Finding which of the 11 crystals of space group I-4 has a minimum direct gap of 2.623 eV, within 0.200 eV, meant calculating the candidates one after the other, which I did with HSE06@PBE in GPAW 26.7.0. I should add that the structures used here had already been relaxed with PBE.

The mean atomic mass, which did not need calculating, is given for each candidate in the table below.

<table>
<tr><th>candidate</th><th>mean atomic mass (u)</th></tr>
<tr><td>ZrHfGeSnO8</td><td>49.09</td></tr>
<tr><td>GeSnSe4</td><td>84.54</td></tr>
<tr><td>LuTaSi2O8</td><td>45.01</td></tr>
<tr><td>Hf5SiN8</td><td>73.76</td></tr>
<tr><td>Ga2HgTe4</td><td>121.49</td></tr>
<tr><td>AlGaAg2S4</td><td>55.09</td></tr>
<tr><td>Ag2GePbSe4</td><td>101.43</td></tr>
<tr><td>In2CdTe4</td><td>121.78</td></tr>
<tr><td>BaSrZrSnO6</td><td>53.09</td></tr>
<tr><td>Mg4NbInO8</td><td>30.92</td></tr>
<tr><td>GaAuGeSe4</td><td>93.60</td></tr>
</table>

In earlier results for crystals of space group I-4, the ones with a higher mean atomic mass mostly have a smaller minimum direct gap, so I picked candidates with that in mind.

1. My first choice was In2CdTe4, and its minimum direct gap turned out to be 1.399 eV.
2. To bring the value up, the next candidate needed a lower mean atomic mass, so I took GaAuGeSe4 (93.60 u), which gave 1.247 eV.
3. Contrary to the rule of thumb, GaAuGeSe4 took the value further from the target, which shows that the mean atomic mass does not decide everything. The search went on nonetheless. To bring the value up, the next candidate needed a lower mean atomic mass, so I took Hf5SiN8 (73.76 u), which gave 2.747 eV.

That makes this crystal the one being looked for, and the search stops here.